# Finding the biaxial strain in the (001) plane at which CsBrF (I4/mmm) reaches the wanted effective electron mass

At what biaxial strain in the (001) plane does CsBrF (I4/mmm) reach an effective electron mass of 1.44 mₑ, to within 0.01 mₑ? I run PBE calculations in SIESTA to answer that. I can run the calculations at -1.5, -0.75, 0, +0.75 and +1.5 % and at no other settings.

I start at 0 % and get 1.50 mₑ. The value lies above the target. To find the direction, I add a run at +1.5 %, which gives 1.58 mₑ. Wrong direction, so −0.75 %, on the other side, is next. It gives 1.46 mₑ. The value moves toward the target without reaching it, so I go on to −1.5 % and get 1.43 mₑ. It falls within the tolerance, which ends the search after four runs.